Search among crystals that contain praseodymium by elastic constant C11

Among 10 crystals that contain praseodymium, the aim is an elastic constant C11 of 131.10 GPa within 10.00 GPa. Candidates are calculated one after another with PET-OMat-S in UPET. The table below lists the volume per atom of each candidate, taken from earlier calculations.

| candidate | structure | volume per atom (Å³) |
|---|---|---|
| PrRu3C2 | P6/mmm | 13.038 |
| PrY | R-3m | 34.112 |
| PrAlSO2 | P4/mmm | 14.105 |
| PrFeS3 | cubic perovskite | 18.921 |
| PrNi2Si3 | P6/mmm | 14.883 |
| PrTl3 | Cu3Au type | 28.872 |
| Pr2SnPb2 | P4/mbm | 31.533 |
| PrRh3C2 | P6/mmm | 13.204 |
| PrVSO2 | P4/mmm | 15.309 |
| PrCu3C2 | P6/mmm | 12.176 |

Earlier results for crystals that contain praseodymium show that those with a larger volume per atom mostly have a lower elastic constant C11. This guides the choice of candidates. For PrTl3, the first candidate, the result is 52.26 GPa. With the value below the target, PrFeS3 is tried next for its smaller volume per atom of 18.921 Å³. The result is 124.59 GPa. With this crystal found, the search is complete after two runs.